At which strain along [1-100] under uniaxial stress does the mean nearest-neighbour distance of SnSe2 (CdI2 type) come to 2.7161 Å, within 0.0020 Å? Calculations with revPBE+D3(BJ), carried out in CP2K, are used to answer this. Runs are possible at -3, -1.5, 0, +1.5 and +3 %, and at no intermediate or other setting.

At 0 %, the first calculation yields 2.7319 Å. The result so far is too high, and since stretching a crystal usually moves its atoms apart, the setting −3 % is the appropriate next step. It gives 2.6996 Å. Drawing a straight line through the last two points puts the target near −1.5 %. The next run is therefore made at −1.5 %, the nearest available setting, and gives 2.7151 Å. This result is acceptable within the tolerance, which ends the search.